Workflow record: minimum direct gap of ZnSe2 (Pa-3) controlled by strain along [110] under uniaxial stress

For ZnSe2 (Pa-3), the strain along [110] under uniaxial stress was sought at which the minimum direct gap equalled 0.71 eV to within 0.01 eV. The runs used PBE+D4 in CP2K. Before these calculations, the structures had been relaxed with PBEsol. Runs were possible only at the following settings: -3, -2, -1 and 0 %.

The search began at 0 %, which gave 0.85 eV. A value that was too high came from the first run, which had used the setting at the end of the range. The search therefore continued with −2 % on the only side left, and this run gave 0.75 eV. From the last two runs, a linear estimate placed the target near −2.8 %. The nearest available setting, −3 %, gave 0.71 eV. The tolerance was met at this point, and the search ended.